# Going through crystals of the CdI2 type to match an elastic constant C44

Here we have 8 crystals of the CdI2 type, and we want the one whose elastic constant C44 is 43 GPa, give or take 1 GPa. The elastic constant C44 of each candidate gets calculated with SevenNet-l3i5 in SevenNet, one after the other. So we start from what earlier calculations give for the mean nearest-neighbour distance of each candidate:

```
candidate  mean nearest-neighbour distance (Å)
V2C                                       2.02
Nb2C                                      2.21
Ta2C                                      2.19
MnFe2                                     2.42
Al2Co                                     2.45
V2Mn                                      2.52
Ni2Pd                                     2.52
Al2Re                                     2.59
```

We can lean on earlier results here. For crystals of the CdI2 type, a larger mean nearest-neighbour distance mostly comes with a lower elastic constant C44.

1. Our first calculation is for Nb2C, which comes to 58 GPa.
2. That is too high, so a crystal with a larger mean nearest-neighbour distance comes next: MnFe2, with a mean nearest-neighbour distance of 2.42 Å. It gives 53 GPa.
3. The value is too high. A crystal with a larger mean nearest-neighbour distance is taken next, V2Mn (2.52 Å), and gives 45 GPa.
4. The result exceeds the target, and the search turns to a larger mean nearest-neighbour distance. The choice is Al2Re, at 2.59 Å, which yields 42 GPa.

So this is the crystal we were looking for.